Let's find a crystal among 12 crystals that contain zinc whose volume per atom is 31.83 Å³, within 0.80 Å³. We run VASP with r2SCAN on one candidate at a time.

We don't have to calculate the mean atomic mass. It is already known for all candidates:

```
candidate	structure	mean atomic mass (u)
Mg3ZnS4	P-43m	33.32
ZnS	rock salt	48.72
Zn3BN3	P4/mmm	35.57
Zn2CdTe3	Cmc2_1	104.33
Zn2SiSnN4	Pc	41.70
Zn3TeSe2	P-3m1	80.28
ZnInSbTe	R3m	107.39
MgZn2Hg2S5	Imm2	71.65
Zn2Sn2SbP3	C2	72.86
Zr2Zn	I4/mmm	82.61
Cu2ZnSnSe4	Amm2	78.38
Zn3CdTe4	Pm-3m	102.37
```

Earlier results for crystals that contain zinc show that those with a higher mean atomic mass mostly have a larger volume per atom, and we use this to guide the choice.

1. The first candidate is Zn3BN3, which gives 10.42 Å³.
2. With the value below the target, ZnInSbTe is tried next for its higher mean atomic mass of 107.39 u. The result is 32.12 Å³.

That settles it: this is the crystal we were looking for, found after two runs.